Which of 11 crystals of space group P-3m1 has a maximum zone-centre phonon frequency without LO shift of 265.27 cm⁻¹, within 20.00 cm⁻¹? The maximum zone-centre phonon frequency without LO shift is calculated with r2SCAN in VASP for one candidate at a time.

Earlier calculations provide the mean nearest-neighbour distance for every candidate, as collected in the following table.

| candidate | mean nearest-neighbour distance (Å) |
|---|---|
| Lu2SeO2 | 2.3455 |
| Ga2O3 | 1.9457 |
| Ni2Pd | 2.4847 |
| LaYAl2O6 | 1.9436 |
| SiSn | 2.5360 |
| AlInCu2O4 | 1.9019 |
| YSc2N3 | 2.3069 |
| Sc2GaInSe6 | 2.6550 |
| Sc3C2Cl | 2.3544 |
| Sc2Ga3InN6 | 2.1778 |
| Mg3Sb2 | 2.8793 |

The choice is guided by earlier results for crystals of space group P-3m1: in these, a larger mean nearest-neighbour distance mostly comes with a lower maximum zone-centre phonon frequency without LO shift.

First comes Ga2O3, with a maximum zone-centre phonon frequency without LO shift of 568.27 cm⁻¹.

Too high a result calls for a larger mean nearest-neighbour distance, and Sc3C2Cl, with 2.3544 Å, gives 627.59 cm⁻¹.

Against expectation, Sc3C2Cl led away from the target, so factors besides the mean nearest-neighbour distance matter. The search continues nonetheless. With the result above the target, Mg3Sb2 is chosen for its larger mean nearest-neighbour distance of 2.8793 Å. It gives 250.01 cm⁻¹.

The crystal thus meets the target within the tolerance, and the search ended.